Using GPAW with PBE, I searched for the biaxial strain in its plane at which the film height of TiSnS4 (single layer) comes to 2.84 Å, within 0.01 Å. Calculations were possible at -2, -1, 0, +1 and +2 %, and at no other settings.

Starting at 0 % gives 2.90 Å.
That's too high, and one run doesn't show which way to go, so the next is at +1 %. It gives 2.87 Å.
A linear estimate gives about +2.0 %. The closest available setting is +2 %, with 2.84 Å.
Close enough to the target of 2.84 Å. Done after three runs.